Our goal is a crystal with a density of 15.4 g/cm³, within 0.5 g/cm³, among 13 crystals of two elements. With r2SCAN+rVV10 in the unnamed plane-wave code, we calculate one candidate at a time until we find one. For each candidate we already know the mean atomic mass, as listed below.

\begin{tabular}{lrr}
\hline
candidate & structure & mean atomic mass (u) \\
\hline
MnI2 & C2/m & 102.91 \\
GaCo & CsCl type & 64.33 \\
NbIr3 & Cu3Au type & 167.39 \\
HfSe2 & P6\_3/mmc & 112.14 \\
InBi & P4/nmm & 161.90 \\
Ti5Ir3 & P4/mmm & 102.00 \\
SnO & Pnma & 67.35 \\
NiMo & R-3m & 77.32 \\
Sc2O3 & R-3 & 27.58 \\
HgTe & rock salt & 164.09 \\
CS2 & Pnma & 25.38 \\
ZrO2 & fluorite & 41.07 \\
AlRh & WC type & 64.95 \\
\hline
\end{tabular}

Since earlier results for crystals of two elements show that those with a higher mean atomic mass mostly have a higher density, we let the mean atomic mass guide our choice.

We start with CS2, whose density comes out as 1.7 g/cm³. That falls short of the target, so we move to NbIr3, which has a higher mean atomic mass of 167.39 u. The calculation gives 18.9 g/cm³. Too high. A crystal with a lower mean atomic mass should bring us closer, so we try MnI2 with 102.91 u, which gives 5.1 g/cm³. From the last two results, a linear estimate gives a mean atomic mass of roughly 151.04 u. Among the candidates left, InBi is nearest with 161.90 u. The result is 8.8 g/cm³. Too low. A crystal with a higher mean atomic mass should bring us closer, so we try HgTe with 164.09 u, which gives 9.9 g/cm³. We were looking for a crystal that meets the target of 15.4 g/cm³, and five runs have not produced one. Following the rule that guided the search and taking the results so far into account, such a crystal would need a mean atomic mass somewhere between 164.09 u and 167.39 u. None of the candidates still untried lies in that range, so the search closes here, with the 18.9 g/cm³ of NbIr3 as the closest result.